This section determines the share of In replaced by Al for which the band gap of In2HgSe4 (I-4) is 0.620 eV within 0.040 eV. All runs use PBEsol in GPAW. Runs are available at 0, 25, 50, 75 and 100 % and at no intermediate or further settings.

At 25 %, the first calculation gives 0.750 eV.

Too high a value was obtained. With only one run the direction is unknown, so a second one is done at 0 %. It gives 0.530 eV.

Neither 0 % nor 25 % gives a result within the tolerance, although 0.620 eV lies between the two, and no setting lies between them. Of the two, 0 % is closer, with 0.530 eV. A linear estimate puts the target at about 10 %.